### Finding the pressure at which Li2V3MnO8 (R3m) reaches a target lattice parameter c

We look for the pressure that brings the lattice parameter c of Li2V3MnO8 (R3m) to 14.562 Å (tolerance 0.030 Å), calculating with SevenNet-l3i5 in SevenNet. The choice is limited to 0, 2, 4 and 8 GPa. Settings in between can't be run.

Run one is at 0 GPa and yields 14.828 Å. We are too high at the moment. Since pressure usually shortens the lattice parameters, 4 GPa is the sensible next step. It comes out at 14.558 Å. With 14.558 Å at 4 GPa, the target is met after two runs. For exactly 14.562 Å, interpolation between the runs gives roughly 3.94 GPa.